The question is which of 10 crystals that contain molybdenum has a mean nearest-neighbour distance of 2.7079 Å, within 0.0100 Å. The mean nearest-neighbour distance is calculated one candidate at a time with PBEsol in GPAW 26.7.0. Each candidate's mean atomic mass is already known. The table below shows these values.

```json
[
  {"candidate": "Zr3Al2MoN2", "structure": "P3m1", "mean atomic mass (u)": 56},
  {"candidate": "Mo6SbS8", "structure": "R-3", "mean atomic mass (u)": 64},
  {"candidate": "CoMo2", "structure": "fluorite", "mean atomic mass (u)": 84},
  {"candidate": "Co5Mo3", "structure": "R32", "mean atomic mass (u)": 73},
  {"candidate": "Mo2AlC", "structure": "P6_3/mmc", "mean atomic mass (u)": 58},
  {"candidate": "Ag3Mo5", "structure": "C2/m", "mean atomic mass (u)": 100},
  {"candidate": "Ni8WMo", "structure": "P4/m", "mean atomic mass (u)": 75},
  {"candidate": "TiCo8Mo3", "structure": "P-4m2", "mean atomic mass (u)": 67},
  {"candidate": "TiTaW5Mo", "structure": "R3m", "mean atomic mass (u)": 155},
  {"candidate": "TaAl7CuMo2", "structure": "Cm", "mean atomic mass (u)": 57}
]
```

Within crystals that contain molybdenum, the mean atomic masses and mean nearest-neighbour distances from earlier results mostly rise together. A higher mean atomic mass thus points to a larger mean nearest-neighbour distance. This guides which candidate is tried next.

The calculation for TiCo8Mo3 comes first. It yields 2.4334 Å.

This is too low. A crystal with a higher mean atomic mass is next: TiTaW5Mo, with 155 u. It gives 2.7073 Å.

This crystal meets the requirement. The search ends after two runs.